The biaxial strain in the (0001) plane at which the volume per atom of ZrSe2 (CdI2 type) equals 24.93 Å³, to within 0.04 Å³, is found by calculations in Quantum ESPRESSO 7.5 with rev-vdW-DF2. Admissible settings: -2.25, -1.5, -0.75 and 0 %. No intermediate values can be computed.

The first run, at -1.5 %, gives 24.65 Å³. The value so far is too low. Since stretching a crystal usually gives it more volume, the next run uses -0.75 %. It gives 24.95 Å³. The tolerance is met, so no further run is needed. Interpolation between the runs gives about -0.800 % for exactly 24.93 Å³.